The candidates are 11 crystals that contain potassium. The goal is a band gap of 6.9 eV, within 0.2 eV. We calculate the band gap of one candidate after another, with r2SCAN+D3(BJ) in GPAW 26.7.0. Before these calculations, the structures were relaxed with PBEsol.

Each candidate's mean atomic mass is known in advance. It is given below.

| candidate | mean atomic mass (u) |
|---|---|
| K2NaGaCl6 (Fm-3m) | 38.36 |
| KCl (rock salt) | 37.27 |
| K2GaAuCl6 (Fm-3m) | 55.76 |
| K2BrF (P4/mmm) | 44.27 |
| K2CdCl2F2 (I4/mmm) | 42.79 |
| K2HgCl2F2 (I4/mmm) | 55.38 |
| KI (rock salt) | 83.00 |
| K4BrF3 (Pm-3m) | 36.66 |
| KF (rock salt) | 29.05 |
| K2InAgCl6 (Fm-3m) | 51.36 |
| CsKInAgCl6 (F-43m) | 60.74 |

Earlier results for crystals that contain potassium show that a higher mean atomic mass mostly goes with a smaller band gap. We use this to choose.

The first candidate is KCl. Its band gap comes out as 6.0 eV.

That is too low. So a crystal with a lower mean atomic mass is next: KF, with 29.05 u. It gives 6.9 eV.

So this is the crystal we wanted. It meets 6.9 eV.